**Searching among crystals that contain oxygen for a crystal with a target density**

The density is to be calculated with PBE in VASP, one crystal at a time, until one of 16 crystals that contain oxygen is found with a value of 3.1 g/cm³, within 0.3 g/cm³. As a guide, the mean atomic mass of each candidate, already known, is listed in the following table.

```
candidate         mean atomic mass (u)
MgZr2O3 (P-6m2)                   42.5
H3BrO (R3m)                       19.8
HgO (CsCl type)                  108.3
Al3SiNO (R3m)                     23.2
TlPO2 (P-4m2)                     66.8
InSbO2 (C2/c)                     67.1
MgSnO2 (Pm)                       43.8
NaTaO (P6_3/mmc)                  73.3
Nb4O3 (Pm-3m)                     59.9
B3O7 (P-6m2)                      14.4
Bi2TeO3 (P6/mmm)                  98.9
La2TaO2 (P4/mmm)                  98.2
ZrPb2O5 (P6/mmm)                  73.2
YZr2O2 (I4/mmm)                   60.7
Sr3Ta2O (P6/mmm)                 106.8
Bi2Te2O3 (Cmm2)                  103.0
```

A guide for the search comes from earlier results for crystals that contain oxygen. Within this group, a higher mean atomic mass mostly goes with a higher density.

The first run is for YZr2O2 and gives 4.9 g/cm³. The value is too high. We move to a lower mean atomic mass and take MgZr2O3 (42.5 u), which gives 4.8 g/cm³. Since the value is too high, the next crystal should have a lower mean atomic mass. The choice is Al3SiNO, at 23.2 u, and it yields 3.2 g/cm³. That is within the tolerance, so this is the crystal the search was meant to find.